The aim is to find, among 11 crystals of space group Imm2, one whose effective electron mass equals 0.344 mₑ within 0.030 mₑ. Candidates are calculated one at a time with PBE, using CP2K.

For each candidate, the band gap from earlier calculations is given below.

| candidate | band gap (eV) |
|---|---|
| LaLuAl2O6 | 4.53 |
| CsKBa4As2Br4 | 1.10 |
| Zn3Cd4Se7 | 0.57 |
| LaYAl2O6 | 4.17 |
| AlGa2P2N | 0.36 |
| B3PN2 | 0.82 |
| Ge3SnSe2S2 | 0.42 |
| YAlInN3 | 1.19 |
| Al2Ga3As3P2 | 1.17 |
| Si2N2O | 4.67 |
| YAl3InN5 | 1.38 |

Among crystals of space group Imm2, a larger band gap mostly goes with a larger effective electron mass, according to earlier results. The search uses this trend.

The first candidate is YAl3InN5, with a calculated effective electron mass of 0.435 mₑ.

Since the result exceeds the target, the next candidate has a smaller band gap. This is B3PN2 (0.82 eV), which gives 0.330 mₑ.

With a result matching 0.344 mₑ, this crystal is the one sought, identified after two runs.